# A worked example: the volume per atom of Cu3AuSn4 (C2) as a function of the biaxial strain in the (001) plane

Here we want to know what biaxial strain in the (001) plane brings the volume per atom of Cu3AuSn4 (C2) to 19.705 Å³, within a tolerance of 0.020 Å³. Each step is a calculation with PET-MAD-S 1.6 using UPET 0.3.1. In this tutorial, the only settings we can run are -1, -0.5, 0, +0.5 and +1 %.

The first calculation, at 0 %, gives 19.783 Å³. So far the value is too high. Since stretching a crystal usually gives it more volume, the next setting should lie on the side this points to, so we try -1 %. It gives 19.625 Å³.

From the last two runs, a linear estimate puts the target at roughly -0.49 %. We take -0.5 %, the nearest available setting, and obtain 19.706 Å³. That is within the tolerance of the target, so the search is finished.

To keep track of what we did, the next table gathers each run in the order it was made.

| strain (%) | volume per atom (Å³) |
|---|---|
| 0 | 19.783 |
| -1 | 19.625 |
| -0.5 | 19.706 |